The target is a transverse strain of -0.26 % ± 0.06 % for Nb3W2Mo (P3m1). The strain along [11-20] under uniaxial stress is varied, and each setting is evaluated with PBE in VASP 6.6.1. Runs can be carried out at -1.6, -0.8, +0.8 and +1.6 % and at no other settings.

Starting at -0.8 % gave 0.29 %. As the result is too high and a crystal that is stretched in one direction usually shrinks across it, the search was moved accordingly. With +0.8 %, -0.28 % was obtained. This is within the tolerance of the target, and the search was ended after two runs. If exactly -0.26 % is required, interpolation between the runs gives a setting of about +0.744 %.